We look for the share of Mn replaced by Ti at which the lattice parameter c of MnB2 (P6/mmm) reaches 3.072 Å within 0.010 Å, and answer this with PBE calculations in the unnamed plane-wave code. Only the settings 0, 33.3, 66.7 and 100 % are open to calculation.

The first run, at 66.7 %, gives 3.186 Å. This lies above the target, and a single run does not show which way to go, so we make a second run at 100 %, which gives 3.225 Å. The direction is wrong. At 33.3 %, on the opposite side, the result is 3.068 Å. With this value inside the tolerance, no further run is needed. For exactly 3.072 Å, interpolation between the runs suggests about 34.4 %.